The aim is to find the strain along [001] under uniaxial stress at which the density of states near the Fermi level of TiAl2Ni (I4/mmm) reaches 0.526 states/eV per atom, within 0.008 states/eV per atom. This is determined from r2SCAN calculations in the unnamed code. Only the following settings can be computed: 0, +1.5, +3 and +4.5 %.

The initial run is at +1.5 %. It gives 0.610 states/eV per atom. Since the result is too high and the direction of change is unknown from one point, a run at +3 % is added. It yields 0.523 states/eV per atom. With this result the target of 0.526 states/eV per atom is met within the tolerance, after two runs in total.